This section searches for the share of Cd replaced by Zn that brings the mean nearest-neighbour distance of Cd8TeSe3S4 (Pm) to 2.6162 Å, to within 0.0100 Å, using PBE calculations in the unnamed code. Runs are possible at 0, 12.5, 50, 87.5 and 100 %, and not at any setting in between.

The search starts at 87.5 %, with a result of 2.4237 Å. With the result too low and only one point so far, a second run at 12.5 % is needed. It yields 2.5637 Å. The result approached the target but fell short, so the search continues at 0 %, which gives 2.6103 Å. This meets the target of 2.6162 Å within the tolerance, and no further runs are needed.